I am searching for the biaxial strain in the (100) plane that brings the density of NiPtO4 (C2/m) to 8.08 g/cm³, within 0.01 g/cm³. Each run is a rev-vdW-DF2 calculation in CP2K. I can only run the calculations at -3, -2, -1 and 0 %.

I started at 0 % and got 8.00 g/cm³. Result is too low. From physics, stretching a crystal usually lowers its density. Next I ran −1 %, and it gave 8.09 g/cm³. That matches 8.08 g/cm³ within tolerance. Done.